The question is which of 9 crystals of four elements has a minimum direct gap of 2.946 eV, within 0.080 eV. The minimum direct gap is calculated with RPBE in Quantum ESPRESSO 7.5, one candidate at a time. The geometries come from a prior relaxation with LDA.

The candidates and their known mean atomic masses are as follows.

```
candidate	structure	mean atomic mass (u)
Ba2ZrTiO6	Amm2	51
Cd4PbSeS4	I-4m2	86
Ba2TiPbO6	Amm2	63
Ba2HfTiO6	Amm2	60
Ba2TiSnO6	Amm2	54
K2PtSeS	Pmmm	77
ScGaIn2O6	R3	44
La2TiRuO6	Fm-3m	52
Pb3TeSeS	P3m1	143
```

Earlier results for crystals of four elements show a trend. Those with a higher mean atomic mass mostly have a smaller minimum direct gap. This guides the choice of candidates.

Pb3TeSeS is calculated first. It gives 0.439 eV.

The last result is too low. A crystal with a lower mean atomic mass is next. This is Ba2TiPbO6, with a mean atomic mass of 63 u. It gives 1.405 eV.

Too low. The next pick is ScGaIn2O6, whose mean atomic mass is lower, at 44 u. It gives 2.953 eV.

This crystal is the one sought. The search ends after three runs.